We are given 9 crystals that contain silicon and need one with a band gap of 3.92 eV, to within 0.20 eV. Candidates are calculated one by one using PBEsol+D3 in SIESTA 5.4.2. For each candidate, the volume per atom from earlier calculations is listed here.

```
candidate,volume per atom (Å³)
SiC (wurtzite),10.418
SiBPN4 (R3),11.903
Si5C3 (P-43m),12.550
BaGaSiH (P3m1),19.684
Si3N4 (I-43d),9.613
Ca3SiO (Imma),19.934
LiAlSi (half-Heusler),17.035
Ca6SiSnO2 (P4/mmm),20.632
CdSiAs2 (I-42d),23.578
```

Since earlier results for crystals that contain silicon show that a larger volume per atom mostly comes with a smaller band gap, the volume per atom serves as a guide.

We begin with BaGaSiH and obtain 0.36 eV. To bring the value up, the next candidate has a smaller volume per atom: Si3N4 (9.613 Å³). It returns 3.87 eV. This is the crystal we were looking for, so the search ends.